At which biaxial strain in the (0001) plane does the strain normal to the plane of Ti3Pt3SiGe2 (P3m1) reach 0.7 %, within 0.1 %? This is answered with PET-OMat-S calculations in UPET. Possible runs are restricted to the settings -1, -0.5, +0.5 and +1 %.

We start at +1 % and obtain -0.8 %. Current value: too low. Because a crystal that is stretched in a plane usually gets thinner across it, the search moves toward +0.5 %. Result: -0.4 %. From the last two results, a straight line meets the target at roughly -0.88 %. The run at -1 %, the closest available, gives 0.8 %. Since this lies within the tolerance, the setting is accepted and the search ends.